The question is which of 13 crystals that contain oxygen has a maximum zone-centre phonon frequency without LO shift of 998 cm⁻¹, within 20 cm⁻¹. I calculated candidates one at a time using AM05 in VASP 6.6.1. I collected the mean nearest-neighbour distance of the candidates from earlier calculations in this table:

| candidate | structure | mean nearest-neighbour distance (Å) |
|---|---|---|
| Bi2SeO2 | I4/mmm | 2.505 |
| La3ZrO | Pm-3m | 2.712 |
| ZrSiO4 | F-43m | 1.682 |
| SnO2 | rutile | 2.072 |
| HfGeO4 | I-4m2 | 1.940 |
| MgO2 | Pa-3 | 1.685 |
| CaZrO3 | P4mm | 2.084 |
| TiSiO4 | F-43m | 1.656 |
| ScPb2BiO6 | Fm-3m | 2.231 |
| MgTiO3 | P4mm | 1.875 |
| CsLiCrO4 | F-43m | 1.942 |
| LaGaO3 | R-3c | 2.061 |
| ZrSiO4 | I4_1/amd | 1.716 |

Earlier results for crystals that contain oxygen show that those with a larger mean nearest-neighbour distance mostly have a lower maximum zone-centre phonon frequency without LO shift. I used this to guide the choice.

For HfGeO4, the first one I calculated, the maximum zone-centre phonon frequency without LO shift is 734 cm⁻¹. To bring the value up I chose TiSiO4, with a smaller mean nearest-neighbour distance (1.656 Å). It gives 1070 cm⁻¹. A straight line through the last two results puts the target at a mean nearest-neighbour distance of about 1.717 Å. The nearest candidate left is ZrSiO4 (I4_1/amd) (1.716 Å), and it gives 997 cm⁻¹. This crystal fits the target within the tolerance, and I stopped the search after three runs.